## GaCo (CsCl type): adjusting share of Ga replaced by Al to obtain a required lattice parameter a

The lattice parameter a of GaCo (CsCl type) is to be brought to 2.8584 Å, within 0.0010 Å, by adjusting the share of Ga replaced by Al. All runs use PBE in the unnamed plane-wave code. Only the settings 0, 25, 50, 75 and 100 % are accessible to the calculations.

A first calculation is made at 0 %, with the result 2.8816 Å. An extreme setting was used for the first run, and the resulting value exceeded the target. The remaining settings all lie on one side of it. Of these, 50 % came next and gave 2.8659 Å.

On a linear estimate from the last two runs, about 74 % is required. The run at 75 %, closest to this, gives 2.8587 Å. This lies within the tolerance, and the search ends here.

The complete record of runs, in the order in which they were made, is as follows.

| share replaced (%) | a (Å) |
|---|---|
| 0 | 2.8816 |
| 50 | 2.8659 |
| 75 | 2.8587 |